### Setting the minimum direct gap of HfPtGe (half-Heusler) with the biaxial strain in the (110) plane: a worked example

We want the minimum direct gap of HfPtGe (half-Heusler) to equal 1.09 eV, within 0.04 eV. The setting we vary is the biaxial strain in the (110) plane. Each run is a PBE calculation in CP2K 2026.2. Before these calculations, the structures were relaxed. The method used for that step was PBEsol. Only the following settings can be chosen for a run: -1, 0, +1 and +2 %.

Let us start with +1 %. The result is 1.19 eV.

We are too high. A single run cannot show the right direction. The second run, at +2 %, gives 0.98 eV.

Look at +1 % and +2 %. No other setting lies between them. The target of 1.09 eV falls between their results. But both results miss the tolerance. So the search ends with +1 % as the closest, at 1.19 eV. Drawing a straight line between the two results gives about +1.5 %.